The question: which of 8 crystals that contain tantalum has a maximum zone-centre phonon frequency without LO shift of 247 cm⁻¹, within 30 cm⁻¹? The maximum zone-centre phonon frequency without LO shift is calculated with PBEsol in Quantum ESPRESSO, one candidate at a time. For each candidate, earlier calculations provide the volume per atom. These values are collected below.

| candidate | volume per atom (Å³) |
|---|---|
| Sr2TaGaO6 (I4/m) | 12.18 |
| TaInPt (half-Heusler) | 19.80 |
| TaMo2 (CdI2 type) | 16.00 |
| TaMo (CsCl type) | 16.26 |
| TaSbO5 (Pm) | 13.72 |
| TaN (zinc blende) | 13.10 |
| LiTaTe2 (P6_3/mmc) | 22.03 |
| YTaO4 (I4_1/amd) | 14.45 |

Earlier results on crystals that contain tantalum help here. Where the volume per atom is larger, the maximum zone-centre phonon frequency without LO shift is mostly lower. The next candidate is chosen on this basis. The search begins with TaInPt, which gives 188 cm⁻¹. The last result is too low. So the next candidate has a smaller volume per atom: TaMo, at 16.26 Å³. It gives 230 cm⁻¹. This is the crystal we were looking for. Its result matches the target, 247 cm⁻¹.